The task is to determine the pressure at which the mean nearest-neighbour distance of LaCoO3 (cubic perovskite) reaches 2.057 Å, within 0.002 Å. This is addressed by calculations with r2SCAN in VASP 6.6.1. Only the following settings can be evaluated: 0, 2.5, 5, 7.5 and 10 GPa.

The search begins at 0 GPa, which gives 2.064 Å. The value so far is too high. Since pressure usually brings the atoms closer together, the next run uses 5 GPa, which gives 2.048 Å. Using a linear estimate from the last two runs, the target lies at about 2.2 GPa. The nearest available setting, 2.5 GPa, gives 2.056 Å. The result is close enough to the target, and the search stops after three runs.

The following table records all runs described above, in chronological order.

```
pressure (GPa)  mean nearest-neighbour distance (Å)
0                                             2.064
5                                             2.048
2.5                                           2.056
```